To find a crystal among 11 crystals of space group P4/mmm that contain nitrogen with a degree of spin polarisation near the Fermi level of 46.3 % (within 1.0 %), candidates were calculated one after another at the PBE level using the unnamed code. Table entries below give the mean nearest-neighbour distance of each candidate as known from earlier calculations.

| candidate | mean nearest-neighbour distance (Å) |
|---|---|
| Zn2Fe6BN | 2.03 |
| Cr2CN | 2.05 |
| VMoN2 | 2.12 |
| Fe7CoN2 | 2.04 |
| VRuN2 | 2.11 |
| Mn6Zn2BN | 2.08 |
| Fe7NiN2 | 2.04 |
| MnFe7N2 | 2.05 |
| VWN2 | 2.12 |
| Zn2Co6BN | 2.01 |
| NbVN2 | 2.14 |

Among crystals of space group P4/mmm that contain nitrogen, a larger mean nearest-neighbour distance has mostly gone with a lower degree of spin polarisation near the Fermi level in earlier results, and the choice of candidates is guided by this.

Calculated first, NbVN2 has a degree of spin polarisation near the Fermi level of 28.4 %. The value lies below the target, and the next candidate, Mn6Zn2BN, has a smaller mean nearest-neighbour distance of 2.08 Å. It yields 29.7 %. With the result below the target, we turned to Zn2Fe6BN, whose mean nearest-neighbour distance of 2.03 Å is smaller, and found 46.1 %. Since this lies within the tolerance, this crystal is the one that was looked for, and three runs were needed in all.